Search across crystals that contain oxygen for a given density

The aim is to find, among 12 crystals that contain oxygen, one with a density of 2.979 g/cm³ within 0.100 g/cm³. Candidates are calculated one by one using SevenNet-l3i5 in SevenNet.

Each candidate's mean atomic mass has already been determined and is shown in the following table.

```
candidate,structure,mean atomic mass (u)
SiGe2SnO8,P2,35
KTa2HO6,R3,50
Ag4OF,P2/m,78
Sr2SnPbO6,P4/mmm,60
ZrHf2SnO8,Cmmm,58
Li3SbO3,I-43m,27
Mg4Ga2O7,P6_3/mmc,27
Ni2O3,R-3c,33
WMoO6,Cmcm,47
Na3NbO8,I-42m,24
Fe2SiO4,spinel,29
Li4IrRuO6,C2,35
```

Earlier results for crystals that contain oxygen show that those with a higher mean atomic mass mostly have a higher density, and this guides the choice of the next candidate.

For the first candidate, Mg4Ga2O7, the result is 3.845 g/cm³.

Since the value is too high, Na3NbO8 is tried next because of its lower mean atomic mass of 24 u. Its result is 2.950 g/cm³.

The value is close enough to 2.979 g/cm³, so this is the crystal required.